For NiRuSi4 (R-3m), which pressure brings the volume per atom to 13.780 Å³, give or take 0.040 Å³? We find out by running AM05 in VASP 6.6.1. Only the settings 0, 3, 6 and 12 GPa can actually be computed here.

The first run, at 12 GPa, gives 12.984 Å³. We are too low at the moment. Recall that pressure lowers the volume per atom. Following that, we try 3 GPa next, which gives 13.573 Å³. From a linear estimate, the target should lie near -0.2 GPa. The closest setting available is 0 GPa, giving 13.806 Å³. This lands close enough to 13.780 Å³, and we stop.